The task is to find, among 8 films with (001) faces that contain arsenic, one with an electron affinity of 4.0 eV ± 0.1 eV. Candidates are calculated one by one with PBEsol in GPAW. The mean nearest-neighbour distance of each candidate is known from earlier calculations. The table lists it.

| candidate | crystal structure | film | mean nearest-neighbour distance (Å) |
|---|---|---|---|
| Zn3AsP5(001) | – | 14 Å, As at the surface | 2.240 |
| Na3AsS4(001) | I-43m | 10.5 Å | 2.435 |
| NaAsClF5(001) | – | 8 Å, Cl at the surface | 1.887 |
| NaAsF6(001) | Fm-3m | 12.1 Å | 1.823 |
| Ca3In2As4(001) | Pnnm | 4.3 Å | 2.690 |
| GaAs(001) | Pa-3 | 6.9 Å | 2.437 |
| Ir2SbAsS2(001) | P2_1 | 11.8 Å | 2.363 |
| BiAsO4(001) | I4_1/a | 11.6 Å | 1.834 |

Earlier results on films with (001) faces that contain arsenic give a trend. Where the mean nearest-neighbour distance is larger, the electron affinity is mostly smaller. The choice of candidate follows it.

The search starts with Na3AsS4(001), whose electron affinity is 4.2 eV. That is too high. The next candidate has a larger mean nearest-neighbour distance. It is Ca3In2As4(001), at 2.690 Å, and it gives 3.5 eV. The linear estimate from the last two results is a mean nearest-neighbour distance of about 2.508 Å. Among the remaining candidates, GaAs(001) is nearest, with 2.437 Å. The result is 4.0 eV. Its value meets the target of 4.0 eV. This is the crystal that was looked for.